Finding the biaxial strain in the (0001) plane that gives MoN (P6_3mc) a set volume per atom

The task: find the biaxial strain in the (0001) plane that gives MoN (P6_3mc) a volume per atom of 10.408 Å³, within 0.030 Å³. We calculate with PET-OMat-S in UPET. We can run the calculation only at -2, -1, 0, +1 and +2 %.

We begin with 0 %. This gives 10.112 Å³. Here stretching a crystal usually gives it more volume. Our result is too low, so +1 % is the sensible next step. It yields 10.249 Å³. Fit a straight line to the last two points. It predicts the target at about +2.2 %. At +2 %, the nearest setting, we obtain 10.391 Å³. That is close enough to 10.408 Å³, and we stop here after three runs.

For reference, the table collects all runs in order.

| strain (%) | volume per atom (Å³) |
|---|---|
| 0 | 10.112 |
| 1 | 10.249 |
| 2 | 10.391 |